## Reaching a wanted density in HfTiCl8 (P2) by adjusting the share of Cl replaced by Br

Our aim is to find the share of Cl replaced by Br at which HfTiCl8 (P2) has a density of 3.5 g/cm³, within 0.1 g/cm³. To this end we carry out a series of PBE+D3(BJ) calculations in GPAW. We should keep in mind that runs are possible only at 0, 12.5, 62.5, 75 and 100 %.

Our first run is made at 100 % and returns 4.7 g/cm³. A value that is too high at an end of the range tells us which way to go, since settings exist on one side only. The next step is 62.5 %, and this run gives 4.2 g/cm³.

By a linear estimate from the last two runs, the target should lie at about 10 %. The run at 12.5 %, the nearest setting available, gives 3.5 g/cm³. That falls within the tolerance, so no further runs are needed, and the search is complete after three runs.

The following table brings together the runs from the preceding discussion, arranged in the order in which they were done.

\begin{tabular}{lr}
\hline
share replaced (\%) & density (g/cm³) \\
\hline
100 & 4.7 \\
62.5 & 4.2 \\
12.5 & 3.5 \\
\hline
\end{tabular}